Tuning the band gap of Zn3CdSe4 (Pmm2) by biaxial strain in the (100) plane

At which biaxial strain in the (100) plane does the band gap of Zn3CdSe4 (Pmm2) come to 0.639 eV, within 0.020 eV? Calculations with PBE, run in GPAW 26.7.0, are used to settle this. No runs can be made between the listed settings, which are 0, +1.2, +2.4 and +3.6 %.

A first calculation at 0 % yields 0.879 eV. With the starting setting at the edge of what is available and its result above the target, the search can only proceed in one direction. It moves to +2.4 %, where the calculation returns 0.635 eV. The result is within the tolerance, so the workflow accepts it and stops the search. The runs, when interpolated, put the setting for exactly 0.639 eV at roughly +2.36 %.